At which pressure does the density of Bi (Pm-3m) reach 10.49 g/cm³, within 0.03 g/cm³? Calculations with PET-MAD-S 1.6 in UPET answer this. Runs are possible only at 0, 1, 2 and 3 GPa.

A run at 0 GPa comes first. It gives 10.07 g/cm³. The value so far is too low. We know that pressure raises the density. This points to 2 GPa as the next setting. It gives 10.48 g/cm³. The tolerance is met, so the search ends. It took two runs in total.